Lattice parameter a of In2O3 (R-3c) as a function of share of In replaced by Ga

We look for the share of In replaced by Ga that brings the lattice parameter a of In2O3 (R-3c) to 5.160 Å. A deviation of 0.030 Å is allowed. The method is MACE-MPA-0+D3(BJ), in MACE. Runs are possible only at 0, 25, 50, 75 and 100 %.

The first run is at 50 %. It gives 5.285 Å. This is above the target. With only one run, the direction is unclear. So we also run at 25 %. The result is 5.411 Å. The last two runs give a straight line. It reaches the target at about 75 %. We run at 75 %, the nearest setting, and get 5.152 Å. That is close enough. The search took three runs.